# Reaching a target lattice parameter a in ScAlN2 (R3m) by adjusting the pressure

The question is at which pressure the lattice parameter a of ScAlN2 (R3m) reaches 3.1271 Å, within 0.0050 Å. Calculations with LDA in CP2K are used to answer it. Runs can be carried out at 0, 4, 8 and 16 GPa, and at no other setting.

At 0 GPa, the first calculation gives 3.2212 Å. The value so far is too high. It is known that pressure usually shortens the lattice parameters. The next run therefore uses 8 GPa, which gives 3.1717 Å.

A straight line through the last two runs reaches the target at about 15.2 GPa. The nearest available setting is 16 GPa, which gives 3.1289 Å. The target of 3.1271 Å is thus met within the tolerance. The search ends after three runs.